PBE+D3 calculations in SIESTA are used to find the share of In replaced by Al at which the band gap of GaIn3P4 (P-43m) equals 1.56 eV to within 0.03 eV. Runs are available at 0, 33.3, 66.7 and 100 % and at no other settings.

Starting at 100 %, we get a result of 1.63 eV. With the first run at a limit of the range and its value too high, the remaining choices all lie on one side. The run at 33.3 % yields 1.22 eV. The target is bracketed by the runs at 33.3 % and 100 %. A run at 66.7 %, in between, gives 1.46 eV. The target of 1.56 eV is bracketed by the results of the adjacent settings 66.7 % and 100 %, and neither result lies within the tolerance. This ends the search without a match. The best available is 100 %, with 1.63 eV, while a straight line between the two results gives about 86 % as the setting that would reach the target.